### Finding the biaxial strain in the (0001) plane that gives MgGeN2 (P3m1) the wanted volume per atom

I looked for the biaxial strain in the (0001) plane at which MgGeN2 (P3m1) has a volume per atom of 11.443 Å³, within 0.050 Å³. The runs used PBEsol in Quantum ESPRESSO 7.5. The calculations can only be done at -3, -1.5, 0, +1.5 and +3 %, so those are the values to pick from.

The first run, at +1.5 %, gave 12.242 Å³.

The value so far is too high. We know that stretching a crystal usually gives it more volume. So I tried -1.5 % next. It gives 11.698 Å³.

A straight line through the two latest results hits the target near -2.9 %. The nearest setting is -3 %, and there the result was 11.423 Å³.

This lies within the tolerance of the target. The search took three runs.

Here are all the runs, in the order I made them.

| strain (%) | volume per atom (Å³) |
|---|---|
| 1.5 | 12.242 |
| -1.5 | 11.698 |
| -3 | 11.423 |